We search 15 crystals of space group P3m1 that contain tungsten for a mean nearest-neighbour distance of 2.721 Å. The tolerance is 0.030 Å. Candidates are calculated one after the other with PBEsol in VASP.

The table lists the mean atomic mass of each candidate, which is already known.

| candidate | mean atomic mass (u) |
|---|---|
| TiW3C2N2 | 81.43 |
| Ti2TaW3 | 138.03 |
| WMoSiB | 79.67 |
| Ti2W3CN4 | 71.53 |
| ZrAlWC | 78.51 |
| VWCN | 65.20 |
| TaVWC3 | 75.29 |
| Nb6WAs5C2 | 81.42 |
| W2SiGeO8 | 49.70 |
| RuWN2 | 78.23 |
| TiWSi | 86.60 |
| WSi2GeO8 | 36.72 |
| Hf2WMo3N6 | 76.06 |
| Zr2WMo3N6 | 61.52 |
| WSi2C3 | 46.01 |

For crystals of space group P3m1 that contain tungsten, mean atomic mass and mean nearest-neighbour distance mostly rise together in earlier results. A higher mean atomic mass therefore suggests a larger mean nearest-neighbour distance.

We start with Zr2WMo3N6. It gives 2.180 Å.

Below the target, the search moves to a higher mean atomic mass and takes TiW3C2N2 (81.43 u). This gives 2.157 Å.

TiW3C2N2 breaks the rule of thumb. Its result lies further from the target. Other factors besides mean atomic mass matter. The search continues. Since the value is too low, we try Ti2TaW3. Its mean atomic mass of 138.03 u is higher. The result is 2.720 Å.

This crystal is the one sought, and the search stops.